I wanted the thickness of a film with (11-20) faces at which ZrHf (WC type) has a mean nearest-neighbour distance of 2.9776 Å, to within 0.0030 Å. To find it, I ran PBEsol in Quantum ESPRESSO. The only settings available for runs are 4.8, 6.3, 7.9 and 9.5 Å.

First run: 7.9 Å, result 2.9971 Å. That is too high, and one run does not show which way to go, so I tried 4.8 Å. It gives 2.9445 Å.

Since 4.8 Å and 7.9 Å bracket the target, the next run is at 6.3 Å, between them, giving 2.9792 Å. That meets the target: 6.3 Å, with 2.9792 Å, after three runs.